The question is at which thickness of a film with (010) faces the minimum direct gap of Hg2SeS (Cm) reaches 0.762 eV, within 0.040 eV. Calculations with PBE in GPAW answer it. These calculations start from structures relaxed with PBEsol. The calculations cover only the settings 4.3, 6.4, 8.5 and 10.6 Å.

The first setting is 8.5 Å. It gives 0.969 eV. This lies above the target. To find the direction, a second run is made at 4.3 Å. The result is 1.630 eV.

Moving this way made the value worse. So 10.6 Å, on the other side, is tried next. It gives 0.753 eV. This meets the target of 0.762 eV within the tolerance. The search is complete.